We seek, among 14 crystals of four elements, one whose Young's modulus is 56.19 GPa within 7.00 GPa, calculating the Young's modulus of one candidate at a time with MACE-MPA-0 in MACE.

Volume per atom of the candidates, from earlier calculations:

| candidate | volume per atom (Å³) |
|---|---|
| ZnCdFeNi (Pmm2) | 14.52 |
| Zr2TiMoSi8 (P2) | 15.03 |
| CaMgSi2O6 (R-3) | 11.53 |
| MgGeAsP (I2_12_12_1) | 23.80 |
| Cr2CoAuO4 (C2/m) | 12.23 |
| Sc2Al4FeGe2 (I4/mmm) | 17.16 |
| Al2InCuO4 (P-6m2) | 11.44 |
| Ta2VCN2 (Pm) | 10.89 |
| YbLaTi2O6 (P4/mmm) | 11.85 |
| YScInN3 (I4mm) | 13.23 |
| Sc2TiSbO6 (R3) | 12.55 |
| MgZnSi2Sb4 (I-4) | 29.72 |
| MnCoSeC (Pmn2_1) | 12.34 |
| Ga10SbAsP8 (Pm) | 21.93 |

Trend for crystals of four elements from earlier results: larger volume per atom, mostly lower Young's modulus. The candidates are chosen accordingly.

1. Run 1, ZnCdFeNi: 91.91 GPa.
2. Since the last result is too high, the next candidate has a larger volume per atom: Sc2Al4FeGe2, at 17.16 Å³, giving 140.92 GPa.
3. The result for Sc2Al4FeGe2 moved away from the target, against the rule of thumb. So volume per atom is not all that counts. The search continues. Since the last result is too high, the next candidate has a larger volume per atom: MgGeAsP, at 23.80 Å³, giving 58.64 GPa.

This crystal is the one sought, and the search ends.